To find out at which pressure the band gap of B2PN (Cmm2) equals 0.78 eV to within 0.02 eV, a series of GFN1-xTB calculations was run in tblite 0.8.0. Only the settings 0, 1.5, 3, 4.5 and 6 GPa were available for the runs.

Starting at 0 GPa, the calculation returns 0.82 eV. Run one used an end setting and came out too high. That leaves settings on one side only. Next is 3 GPa, which gives 0.66 eV. As the target is somewhere between the results at 0 GPa and 3 GPa, a run at 1.5 GPa, between the two, was made next, and the result is 0.73 eV. Neither 0 GPa nor 1.5 GPa meets the tolerance, although the target of 0.78 eV lies between their results and the two settings are neighbours. The closest result is 0.82 eV, from 0 GPa. Drawing a straight line between both results gives about 0.7 GPa for the target.

To give a complete picture, the runs are set out below in the same order in which they were made.

```
pressure (GPa)  band gap (eV)
0                        0.82
3                        0.66
1.5                      0.73
```